At which thickness of a hydrogen-capped film with (10-11) faces does the band gap of Si (R-3) come to 0.72 eV, within a tolerance of 0.06 eV? To answer this, a series of LAK calculations was run in VASP 6.6.1. The calculations start from crystal structures that had already been relaxed with PBE. Calculations are available only at 5.8, 10.5, 15.1 and 19.8 Å, so the answer can be given only in terms of these settings.

The first run, at 5.8 Å, gives 1.70 eV. The opening run used a setting at the limit of the range, and its value turned out to be too high. This left only one side of the range open, so the search moved on to 10.5 Å, where the value was 0.95 eV. The change went the right way without going far enough, so a run further along, at 15.1 Å, follows. It gives 0.68 eV. This falls within the tolerance around the target of 0.72 eV, so the search closes after three runs.